We look for a crystal among 11 single layers that contain sulfur with an electron affinity of 4.66 eV, to within 0.07 eV. Each candidate is calculated separately, using HSEsol in VASP 6.6.1. The relaxation of the structures was carried out with PBEsol, before the calculations reported here.

Earlier calculations give the band gap of each candidate, listed in the table below.

| candidate | band gap (eV) |
|---|---|
| MnBi2S4 | 1.705 |
| HfS3 | 1.848 |
| WS2 | 2.478 |
| Hf2TiS6 | 1.295 |
| Hf4PtSnS12 | 2.101 |
| In2Sb6Te5Se6S | 0.888 |
| Ti3SnS8 | 0.422 |
| Bi4Sb2Te4S5 | 0.979 |
| Pt3SnS8 | 2.275 |
| Cu2WS4 | 2.578 |
| SnPHS3 | 2.788 |

Among single layers that contain sulfur, a larger band gap has mostly gone with a smaller electron affinity in earlier results, and the search uses this to choose the next candidate.

The search begins with Ti3SnS8, whose electron affinity is 6.11 eV.

That is too high, so the next candidate has a larger band gap: Hf4PtSnS12, with 2.101 eV. It gives 4.82 eV.

A linear estimate based on the last two results points to a band gap of about 2.309 eV. The nearest candidate still available is Pt3SnS8, with 2.275 eV. It gives 4.61 eV.

This is the crystal the search was looking for.